Screening of films that contain thorium for a target surface energy

The question addressed was which of 12 films that contain thorium attains a surface energy of 1.071 J/m², within 0.030 J/m². The surface energy was calculated successively for single candidates, using r2SCAN with the unnamed code.

The table below gives the mean nearest-neighbour distance of each candidate, as obtained in earlier calculations.

<table>
<tr><th>candidate</th><th>crystal structure</th><th>film</th><th>mean nearest-neighbour distance (Å)</th></tr>
<tr><td>ThCd2(11-20)</td><td>P6/mmm</td><td>15.1 Å</td><td>3.0672</td></tr>
<tr><td>Th3LaZn2(110)</td><td>Fmm2</td><td>7.3 Å</td><td>2.9905</td></tr>
<tr><td>ThGa4Co(110)</td><td>Cmcm</td><td>8.0 Å</td><td>2.5185</td></tr>
<tr><td>Th2SiGe(010)</td><td>Pmc2_1</td><td>11.7 Å</td><td>2.8699</td></tr>
<tr><td>Th2Cu(101)</td><td>I4/mcm</td><td>11.1 Å</td><td>2.9097</td></tr>
<tr><td>ThSb2(100)</td><td>P4/nmm</td><td>4.4 Å</td><td>3.0173</td></tr>
<tr><td>ThSiO4(110)</td><td>I4_1/amd</td><td>10.1 Å</td><td>1.7534</td></tr>
<tr><td>ThTl3(111)</td><td>Cu3Au type</td><td>8.2 Å</td><td>3.2777</td></tr>
<tr><td>ThSeO(100)</td><td>P4/nmm</td><td>8.0 Å</td><td>2.5299</td></tr>
<tr><td>Th3Y(111)</td><td>Cu3Au type</td><td>11.5 Å</td><td>3.4627</td></tr>
<tr><td>ThRu2B2(001)</td><td>Fddd</td><td>7.5 Å</td><td>2.1851</td></tr>
<tr><td>ThS(110)</td><td>rock salt</td><td>10.0 Å</td><td>2.8300</td></tr>
</table>

Among films that contain thorium, a larger mean nearest-neighbour distance has mostly been found together with a lower surface energy in earlier results. The choice of the next candidate is guided by this. The calculations began with ThSiO4(110), whose surface energy came out as 1.255 J/m². Since the last result was too high, a candidate with a larger mean nearest-neighbour distance was taken. For ThRu2B2(001) (2.1851 Å), 2.305 J/m² was obtained. Against expectation, the value for ThRu2B2(001) lies further from the target. Evidently the mean nearest-neighbour distance does not determine the outcome alone. The search was continued. Since the last result was too high, a candidate with a larger mean nearest-neighbour distance was taken. For ThTl3(111) (3.2777 Å), 0.763 J/m² was obtained. A linear estimate from the last two results indicated a mean nearest-neighbour distance of about 3.0595 Å. The nearest remaining candidate, ThCd2(11-20) (3.0672 Å), yielded 1.066 J/m². This crystal is therefore the one that was sought, and the search is ended.